How to search crystals that contain tellurium for a target elastic constant C11

Our goal is a crystal with an elastic constant C11 of 141.01 GPa, within 4.00 GPa, chosen from 10 crystals that contain tellurium. The calculations use MACE-MPA-0 in MACE, and we run them for one candidate at a time.

Here are the candidates together with their volumes per atom, taken from earlier calculations.

<table>
<tr><th>candidate</th><th>volume per atom (Å³)</th></tr>
<tr><td>Zn6TeSe2S3 (P3m1)</td><td>22.8</td></tr>
<tr><td>La4InTe3 (I4/mmm)</td><td>34.5</td></tr>
<tr><td>Cr2FeTe4 (spinel)</td><td>26.0</td></tr>
<tr><td>Ga2TeS (R-3m)</td><td>22.5</td></tr>
<tr><td>HfSn3Te8 (R-3m)</td><td>34.8</td></tr>
<tr><td>LaTiTeO2 (P4/mmm)</td><td>19.0</td></tr>
<tr><td>NbTe4 (P4/mcc)</td><td>29.5</td></tr>
<tr><td>Mg5Te4S (R3m)</td><td>32.0</td></tr>
<tr><td>LaBiTeO2 (I4mm)</td><td>21.6</td></tr>
<tr><td>Li2Te (antifluorite)</td><td>23.0</td></tr>
</table>

Let us use what is already known about crystals that contain tellurium. For these crystals, earlier results show that a larger volume per atom mostly comes with a lower elastic constant C11, and this helps us decide which candidate to try.

We begin the search with LaTiTeO2. The result is 177.59 GPa.

To bring the value down, a crystal with a larger volume per atom is needed. Li2Te, with a volume per atom of 23.0 Å³, gives 47.13 GPa.

Joining the last two results with a straight line points to a volume per atom near 20.1 Å³. We choose LaBiTeO2, whose volume per atom of 21.6 Å³ is closest, and get 143.26 GPa.

This falls within the tolerance, so the search is complete after three runs, and this crystal is our answer.